At what biaxial strain in the (001) plane does the in-plane stress of Na2GeO3 (Cmc2_1) come to -1.75 GPa? A result within 0.30 GPa is accepted, and each run is made with PBEsol in Quantum ESPRESSO. It is assumed that runs are possible at -3, -1.5, +1.5 and +3 % and at no other settings.

The search is begun at -3 %, where -3.85 GPa is found.

The next setting is fixed by the observation that more stretching needs more tensile stress. As the present value is too low, the run is made at +1.5 %. It gives 1.69 GPa.

The linear estimate from the last two runs is about -1.3 %. Since -1.5 % is the nearest available setting, it is chosen, and it gives -1.89 GPa.

Since this lies within the tolerance, no further run is needed.

The runs are collected in the following table, in the order in which they were made.

| strain (%) | in-plane stress (GPa) |
|---|---|
| -3 | -3.85 |
| 1.5 | 1.69 |
| -1.5 | -1.89 |